# Search for a specified effective electron mass among crystals that contain molybdenum

This memo describes a search among 9 crystals that contain molybdenum for one with an effective electron mass of 0.8 mₑ, within 0.1 mₑ. Candidates are calculated one by one with PBEsol in Quantum ESPRESSO 7.5.

For each candidate, the band gap is already known from previous calculations and is listed below.

| candidate | structure | band gap (eV) |
|---|---|---|
| MgZnMo2O8 | P2 | 2.4 |
| Li12WMoN8 | P-4m2 | 2.9 |
| HfAg2MoO6 | R-3 | 0.9 |
| WMoPb2O8 | I-4 | 2.7 |
| BaWMoPbO8 | I-4 | 3.4 |
| BaMo2Se2O11 | Cmc2_1 | 2.4 |
| Sr2CaMoO6 | Fm-3m | 2.1 |
| MoTeO6 | I4/m | 0.7 |
| NaLaMoO5 | P4/nmm | 3.0 |

Previous results for crystals that contain molybdenum suggest that a larger band gap is mostly accompanied by a larger effective electron mass. The next candidate is chosen on this basis. Starting with BaMo2Se2O11, the calculation yields an effective electron mass of 2.1 mₑ. Since the result exceeds the target, the next candidate should have a smaller band gap. This is Sr2CaMoO6 (2.1 eV), which gives 0.8 mₑ. This crystal meets the target of 0.8 mₑ within the tolerance and is the one sought.